**Al3GaO6 (R3): solving for the biaxial strain in the (0001) plane that yields a given density**

We want to find the biaxial strain in the (0001) plane at which Al3GaO6 (R3) has a density of 4.47 g/cm³, give or take 0.01 g/cm³. The runs use PET-OMat-S in UPET. Only the following settings are available for runs: -1, 0, +1 and +2 %.

To begin, we calculate at 0 %. The result is 4.51 g/cm³. We know that stretching a crystal usually lowers its density. With the current value too high, the workflow steps to +2 % and obtains 4.39 g/cm³. The last two results, joined by a straight line, point to about +0.7 %. Running at the nearest available setting, +1 %, gives 4.45 g/cm³. No available setting meets the target. Neighbouring settings 0 % and +1 % bracket 4.47 g/cm³, yet both results fall outside the tolerance. Of the two, +1 % comes closest at 4.45 g/cm³, and linear interpolation puts the target near +0.7 %.

For reference, here are all of the runs from this section in the order they were made.

| strain (%) | density (g/cm³) |
|---|---|
| 0 | 4.51 |
| 2 | 4.39 |
| 1 | 4.45 |